Search among crystals of space group Ima2 for a target band gap

Which of 10 crystals of space group Ima2 has a band gap of 6.477 eV, within 0.200 eV? The band gap is calculated for one candidate at a time, with PBE0@PBE in GPAW. All calculations were performed on structures previously relaxed with PBE. The mean atomic mass of each candidate is already known and is listed below.

| candidate | mean atomic mass (u) |
|---|---|
| Ba2ZnBiP | 116.00 |
| K2Zn3P2Br2 | 55.12 |
| GaAlAs2 | 61.64 |
| Ba2ZnBiAs | 124.79 |
| Ba2ZnBiSb | 134.16 |
| K2Zn3P2Cl2 | 45.24 |
| HfSiO4 | 45.10 |
| SiO2 | 20.03 |
| K2Zn3P2I2 | 65.56 |
| HfGeO4 | 52.52 |

For crystals of space group Ima2, earlier results indicate that the band gap mostly falls as the mean atomic mass rises. Candidates were therefore chosen on this basis. The search begins with GaAlAs2, which gives 2.074 eV. With the result too low, SiO2 is taken next, as its mean atomic mass of 20.03 u is lower. It gives 8.163 eV. A straight line through the last two results puts the target at a mean atomic mass of about 31.55 u. Of the remaining candidates, HfSiO4 comes closest (45.10 u), and it gives 6.879 eV. A straight line through the last two results puts the target at a mean atomic mass of about 52.95 u. Of the remaining candidates, HfGeO4 comes closest with 52.52 u, and it gives 6.473 eV. The target 6.477 eV is thereby met, so this crystal was taken as the one looked for.